The study searches 9 crystals that contain titanium for one with an elastic constant C11 of 266 GPa, within 10 GPa. We compute the elastic constant C11 for one candidate after another, using r2SCAN in the unnamed plane-wave code.

The table below lists the formation energy of every candidate from earlier calculations.

| candidate | structure | formation energy (eV/atom) |
|---|---|---|
| TiAgPt2 | P-6m2 | -0.45 |
| TiNbSi | P3m1 | -0.10 |
| TiGa2Ag | P-6m2 | -0.20 |
| Hf2TiC3 | P-3m1 | -1.07 |
| TiAl2Mo3C2 | P3m1 | -0.40 |
| Ti2VPt | Heusler | -0.60 |
| HfTi2TaN4 | I-4m2 | -1.70 |
| TiMoGe2 | P4mm | -0.28 |
| Hf2TiC2N | P3m1 | -1.39 |

Earlier results for crystals that contain titanium show that those with a higher formation energy mostly have a lower elastic constant C11. This guides the choice of candidates.

TiAgPt2 comes first and gives 238 GPa. Too low. The next candidate, Ti2VPt, has a lower formation energy (-0.60 eV/atom) and yields 261 GPa. That matches the target of 266 GPa, and the search stops after two runs.